Calculations with PBE in VASP, made one candidate at a time, are used to find which of 10 crystals of space group P4/mmm that contain silicon reaches a density of 8.093 g/cm³, within 0.200 g/cm³.

For every candidate, the mean atomic mass is known in advance:

| candidate | mean atomic mass (u) |
|---|---|
| CoPtSi4 | 61 |
| PdRuSi2 | 66 |
| CoNiSi4 | 38 |
| Ba2VSiO6 | 45 |
| CoPdSi4 | 46 |
| PtIrSi4 | 83 |
| Mn2FeSiC | 41 |
| HfWSi2 | 105 |
| Si2GeSn | 62 |
| HfTaSiC | 100 |

Among crystals of space group P4/mmm that contain silicon, a higher mean atomic mass has usually gone hand in hand with a higher density. That pattern steers the search. Beginning with CoPtSi4, we obtain a density of 7.009 g/cm³. Since the value is below the target, a crystal with a higher mean atomic mass comes next. PtIrSi4, whose mean atomic mass is 83 u, yields 8.679 g/cm³. Since the value is above the target, a crystal with a lower mean atomic mass comes next. PdRuSi2, whose mean atomic mass is 66 u, yields 8.105 g/cm³. This crystal is the one the search set out to find.